A maximum zone-centre phonon frequency without LO shift of 201 cm⁻¹, within 3 cm⁻¹, is wanted from one of 12 crystals of the Cu3Au type. Calculations with rev-vdW-DF2 in CP2K 2026.2 test the candidates one after another. We already know the volumes per atom from earlier calculations. They are:

```
candidate	volume per atom (Å³)
AlIr3	14.22
YSn3	26.94
YPt3	17.28
ZnPt3	15.01
TiPd3	14.89
HfRh3	15.17
AgPt3	15.81
YPd3	17.28
GaIr3	14.43
Al3Rh	14.50
ScPd3	15.80
YGa3	19.49
```

Earlier results on crystals of the Cu3Au type show volume per atom and maximum zone-centre phonon frequency without LO shift moving in opposite directions in most cases. So a larger volume per atom points to a lower maximum zone-centre phonon frequency without LO shift.

We start with ScPd3, which gives 213 cm⁻¹. This lies above the target. We move to a larger volume per atom and pick YPt3 (17.28 Å³). It gives 200 cm⁻¹. This is the crystal we looked for.